Finding the strain along [1-100] under uniaxial stress that gives HfSe2 (CdI2 type) a chosen density

This search looks for the strain along [1-100] under uniaxial stress at which the density of HfSe2 (CdI2 type) equals 7.195 g/cm³, to within 0.010 g/cm³. All runs are done with r2SCAN+rVV10 in VASP. The search is limited to the settings 0, +1.5, +3 and +4.5 %, since runs are possible there and nowhere else.

A first run at 0 % gives 7.393 g/cm³. So far the result is too high. It is known that stretching a crystal usually lowers its density. This points to +1.5 % as the next setting, which gives 7.325 g/cm³. Drawing a straight line through the last two results puts the target near +4.4 %. The next run is at +4.5 %, the nearest setting available, and gives 7.195 g/cm³. This result is close enough to the target, so no further run is needed.